Using PBE in Quantum ESPRESSO 7.5, I searched for the share of N replaced by P at which TaW2CN2 (Cm) has a lattice parameter a of 7.6243 Å, within 0.0100 Å. Settings other than 0, 8.33, 16.67 and 25 % could not be run, so only those values are covered.

First try: 8.33 %, which gives 7.6980 Å. That is too high, and one run doesn't show which way to go, so the second run is at 0 %. It gives 7.6260 Å. That matches 7.6243 Å within tolerance, so the search is done.